## Crystals that contain antimony: screening by density

This entry searches 11 crystals that contain antimony for a density of 5.9 g/cm³ within 0.2 g/cm³. Each candidate is calculated in turn with PBE in the unnamed plane-wave code.

For every candidate the mean atomic mass is available beforehand:

| candidate | structure | mean atomic mass (u) |
|---|---|---|
| LaWSb3 | Pbcm | 137.61 |
| MnNiSb | I-4m2 | 78.46 |
| ScSbTeS2 | Imm2 | 71.69 |
| Al2GaSb2As | Imm2 | 73.69 |
| CdSb | Pbca | 117.09 |
| Mg6GaSb | P-6m2 | 42.16 |
| Al2B2Sb3As | R3m | 64.47 |
| Al2In4SbAs3P2 | P1 | 76.81 |
| AlGa4Sb5 | I-4m2 | 91.47 |
| La2SbClF2 | P4mm | 78.84 |
| In8AuSb | C222 | 123.73 |

Within crystals that contain antimony, earlier data link a higher mean atomic mass with a higher density in most cases. This guides the choice, and the rule is not applied beyond crystals that contain antimony.

The search begins with CdSb, whose density comes out at 6.4 g/cm³.

This is too high, so a crystal with a lower mean atomic mass is next: La2SbClF2, with 78.84 u. It gives 5.8 g/cm³.

With this result the crystal meets the target of 5.9 g/cm³, after two runs in all.